## Finding the biaxial strain in the (0001) plane that gives SiGe (wurtzite) a chosen density

The aim is to find the biaxial strain in the (0001) plane for which SiGe (wurtzite) has a density of 3.746 g/cm³, with a tolerance of 0.010 g/cm³. Each run is a calculation with SevenNet-l3i5 in SevenNet 0.13.0. Results can be looked up for the settings 0, +1.2, +2.4 and +3.6 %, but not for any intermediate setting.

A first calculation at 0 % yields 3.815 g/cm³. Given that the value is too high and that stretching a crystal usually lowers its density, the appropriate next setting is +2.4 %. It yields 3.687 g/cm³. A straight line through the last two runs reaches the target at about +1.3 %. The nearest setting available is +1.2 %, which gives 3.750 g/cm³. Since this is within the tolerance, the search is complete.